Using PBE in Quantum ESPRESSO, we calculate the density of 11 crystals that contain hafnium one by one until one comes within 0.2 g/cm³ of 3.4 g/cm³.

The mean atomic mass is already known for every candidate, as listed below.

| candidate | structure | mean atomic mass (u) |
|---|---|---|
| HfTi3N4 | C2/m | 47.3 |
| HfTi5CN5 | Cm | 41.7 |
| Hf2TaC3 | I4/mmm | 95.7 |
| BaSrHf2O6 | P4/mmm | 67.8 |
| ZrHf2TiCu4Si8 | I4mm | 60.9 |
| Na3HfF8 | Cmcm | 33.3 |
| Sr2Hf7O16 | R-3 | 67.2 |
| HfTa2V2C5 | Imm2 | 70.2 |
| Hf2TaVO8 | P2/m | 59.7 |
| HfNb3 | P4/mmm | 114.3 |
| HfAgS2 | R3m | 87.6 |

To choose among the candidates, we lean on earlier results for crystals that contain hafnium. In those, a higher mean atomic mass mostly came with a higher density.

The first candidate, BaSrHf2O6, gives 7.7 g/cm³. That is too high, so we pick a crystal with a lower mean atomic mass next: Na3HfF8, whose mean atomic mass is 33.3 u. It gives 3.4 g/cm³. So this crystal matches within the tolerance, and the search stops here.